The lattice parameter a of Al3B4N7 (Cm) should come to 7.3072 Å, within 0.0020 Å. The pressure that achieves this is sought with r2SCAN+rVV10 in the unnamed plane-wave code. Runs are possible only at 0, 2, 4, 6 and 8 GPa.

Run one: 0 GPa, giving 7.3173 Å. The value so far is too high. Since pressure usually shortens the lattice parameters, the next setting is 4 GPa. It gives 7.2956 Å. From the last two runs, a linear estimate gives roughly 1.9 GPa. 2 GPa is the nearest setting on offer, and it yields 7.3060 Å. Here the search ends, since the result is within the tolerance.